What strain along [111] under uniaxial stress puts the uniaxial stress of V3Pb (Pm-3n) at -0.231 GPa? Within 0.040 GPa is good enough. We try settings one by one with PBE in GPAW 26.7.0. The choices are -1.6, -0.8, +0.8 and +1.6 %. Those are the only settings we can run.

First run: +0.8 %. Result: 0.113 GPa.

Our value is too high. Because more stretching needs more tensile stress, the next step is -1.6 %. It gives -0.584 GPa.

Put a straight line through those two points. The target sits at roughly -0.38 %. We run -0.8 %, the nearest setting, and get -0.217 GPa.

This one is within the tolerance. So we are finished. It took three runs.